# Screening crystals with the cubic perovskite structure that contain oxygen for a target density

For 12 crystals with the cubic perovskite structure that contain oxygen I look for a density of 6.10 g/cm³, allowing 0.20 g/cm³. The density is calculated in GPAW with PW91, one candidate after another. For every candidate I already have the mean atomic mass, as the following table shows.

```
candidate  mean atomic mass (u)
LaAlO3                     42.8
SnPbO3                     74.8
KNbO3                      36.0
KTaO3                      53.6
SrSnO3                     50.9
CaMoO3                     36.8
BaZrO3                     55.3
BaSnO3                     60.8
HfPbO3                     86.7
SrHfO3                     62.8
CaSnO3                     41.4
PbTiO3                     60.6
```

In earlier results for crystals with the cubic perovskite structure that contain oxygen, crystals with a higher mean atomic mass mostly had a higher density. I rely on this when picking the next candidate.

A first calculation, for SnPbO3, gives a density of 8.95 g/cm³.

Too high. I therefore pick SrSnO3, whose mean atomic mass is lower at 50.9 u, and obtain 6.15 g/cm³.

This is the crystal I was looking for.